Searching elemental crystals for a chosen basal-plane phonon-limited resistivity at 300 K

The aim was to find, among 8 elemental crystals, one whose basal-plane phonon-limited resistivity at 300 K is 31.58 μΩ cm to within 0.50 μΩ cm, calculating candidates one after another with PBEsol in ABINIT.

Earlier calculations give the Fermi velocity of each candidate, listed below.

<table>
<tr><th>candidate</th><th>mean Fermi velocity (×10⁵ m/s)</th></tr>
<tr><td>Ag (P6_3/mmc)</td><td>13.7</td></tr>
<tr><td>Rh (hcp)</td><td>4.2</td></tr>
<tr><td>Os (hcp)</td><td>8.0</td></tr>
<tr><td>Re (hcp)</td><td>5.6</td></tr>
<tr><td>Na (hcp)</td><td>10.5</td></tr>
<tr><td>Hf (P6/mmm)</td><td>3.6</td></tr>
<tr><td>K (hcp)</td><td>7.9</td></tr>
<tr><td>Au (I4/mmm)</td><td>13.4</td></tr>
</table>

For elemental crystals, earlier results show a lower basal-plane phonon-limited resistivity at 300 K mostly where the Fermi velocity is higher, so this trend guides the search.

We started with Ag, which gives 1.85 μΩ cm.

Too low, so a lower Fermi velocity was needed next. Hf, with a Fermi velocity of 3.6 ×10⁵ m/s, yields 31.48 μΩ cm.

The result falls within the tolerance, so this is the crystal the search was looking for.